Screening crystals that contain tantalum for formation energy

Which of 13 crystals that contain tantalum has a formation energy of −0.502 eV/atom, within 0.100 eV/atom? The formation energy is calculated with SevenNet-0 in SevenNet 0.13.0, one candidate at a time. The candidates and their known mean atomic masses are:

| candidate | mean atomic mass (u) |
|---|---|
| HfTa3O8 (P4/mmm) | 70.78 |
| TaWCN (P-6m2) | 97.70 |
| TaW2 (I4/mmm) | 182.88 |
| YTaO4 (I-4m2) | 55.64 |
| Ta3Cu5 (P-6m2) | 107.57 |
| TaAlS4 (Cmmm) | 56.03 |
| TaNbN2 (Imm2) | 75.47 |
| TaW2N3 (P-6m2) | 98.44 |
| LaYTa2O8 (C2) | 59.81 |
| RbLiTa2O6 (P4/mmm) | 55.03 |
| Zr2TaWSi4 (Pm) | 82.45 |
| TaC (P6_3/mmc) | 96.48 |
| TaNbAsP (Imm2) | 94.94 |

Among crystals that contain tantalum, a higher mean atomic mass has mostly gone with a higher formation energy in earlier results. The search uses this to pick the next candidate.

HfTa3O8 comes first and gives a formation energy of −2.666 eV/atom. Too low, so the search moves to a higher mean atomic mass. TaW2N3, with 98.44 u, gives −0.469 eV/atom. The crystal matches the target of −0.502 eV/atom. The search ends after two runs.